I want to find the biaxial strain in its plane at which Ge2TeSe (single layer) has a band gap of 0.71 eV, within 0.01 eV. For this, I run WC calculations in FLEUR MaX-R8.1. The crystal structures were relaxed beforehand with PBEsol. The set of settings I can compute is fixed to -1.5, -0.75, 0, +0.75 and +1.5 %, and no other setting can be checked.

I begin with a run at 0 % and obtain 0.59 eV.

Too low so far. Since a single point does not tell me the direction, I run at -0.75 % as well and obtain 0.52 eV.

The linear estimate from the last two runs is about +1.29 %. The closest setting is +1.5 %. It gives 0.72 eV.

That meets the target of 0.71 eV within the tolerance, and the search ends after three runs.